Tuning the volume per atom of Ge2SnO6 (C2) through the share of O replaced by S

To find the share of O replaced by S at which Ge2SnO6 (C2) attains a volume per atom of 18.718 Å³, within 0.500 Å³, we performed a series of PBE calculations with CP2K. Since runs are possible only at 0, 33.3, 66.7, 83.3 and 100 %, the answer is restricted to these values.

We began at 0 %, where the calculation yields 15.382 Å³. The opening run used an extreme setting and fell short of the target. This left settings on only one side to test, so 33.3 % was tried next and yielded 18.706 Å³. This value lies within the tolerance, so the search was complete after two runs.